Setting the electron affinity of Sc2TeS2 (Immm) by adjusting the thickness of a film with (010) faces

Using HISS in the unnamed code, we look for the thickness of a film with (010) faces that brings the electron affinity of Sc2TeS2 (Immm) to 3.748 eV, within 0.020 eV. For the structures, we used geometries relaxed with HSE06. Only the settings 5.1, 7.6, 10.1 and 12.6 Å are available for runs.

The first run, at 7.6 Å, gives 3.698 eV. This is below the target. With only one point, the direction is not yet clear, so we try 5.1 Å next, which gives 3.385 eV. Since the last step took the result further from the target, we go the other way to 10.1 Å. The result is 3.747 eV. This meets the target of 3.748 eV within the tolerance, so no further runs are needed.